# Determination of the biaxial strain in the (001) plane that gives ZrO2 (I4_1/amd) a specified band gap

This memo describes a search for the biaxial strain in the (001) plane at which ZrO2 (I4_1/amd) has a band gap of 5.62 eV, with a tolerance of 0.02 eV. The calculations use B3LYP in the unnamed plane-wave code. The crystal structures used here had previously been relaxed with PBEsol. Calculations are available only at the following settings: -1, 0, +1 and +2 %.

An initial run is made at 0 % and gives 5.89 eV. The value is too high, and one run alone does not indicate the direction of change. A second run at +2 % gives 5.62 eV. This satisfies the tolerance, and the search is concluded.